I wanted to find the share of Mg replaced by Ni at which MgTe (NiAs type) has a Young's modulus of 100.87 GPa (tolerance 2.00 GPa), so I ran the unnamed code with PBEsol at several settings. Runs are possible only at 0, 66.7, 83.3 and 100 %.

At 0 %, the first result was 60.46 GPa. The value from my first run was too low, and that run had used the last setting available in that direction. That left one side only, so I tried 83.3 % and got 81.78 GPa.

That moved toward the target, though not enough. I continued to 100 % and got 101.26 GPa. This is close enough to 100.87 GPa, and the search ended with that run. From an interpolation between the runs, I'd put the point of exactly 100.87 GPa at roughly 99.7 %.